### Finding a crystal with a set longitudinal speed of sound among crystals of space group Pmmm

Among 15 crystals of space group Pmmm, I am looking for one with a longitudinal speed of sound of 6.5 km/s, within 0.1 km/s. I calculate the longitudinal speed of sound one candidate at a time with PET-OMat-S in UPET 0.3.1. Earlier calculations already provide the mean nearest-neighbour distance of each candidate. I list these values here.

```
candidate      mean nearest-neighbour distance (Å)
HfTaSi2                                      2.658
CuAuPd4Sn2                                   2.806
Sn2Pb2TeSe2S                                 3.041
MnCoNi2Pd2Pt2                                2.642
Hf2TiTaO8                                    2.037
AlFePtRh                                     2.641
Hf3VO8                                       2.142
TiTaAlCo                                     2.699
Co2CuPt                                      2.485
TaCoCuIr                                     2.627
V2GeSn                                       2.665
TiAlCoIr                                     2.593
Ta2Co3Ru3                                    2.643
CuRh3                                        2.654
MnFeCo2                                      2.456
```

Earlier results for crystals of space group Pmmm indicate that the longitudinal speed of sound tends to be lower when the mean nearest-neighbour distance is larger, so I chose candidates with this in mind.

1. First I calculated MnFeCo2, and the longitudinal speed of sound is 5.3 km/s.
2. The value is too low. So the next pick is Hf3VO8, whose mean nearest-neighbour distance is smaller, at 2.142 Å. It gives 6.5 km/s.

With this result, I have found the crystal I was looking for, after two runs.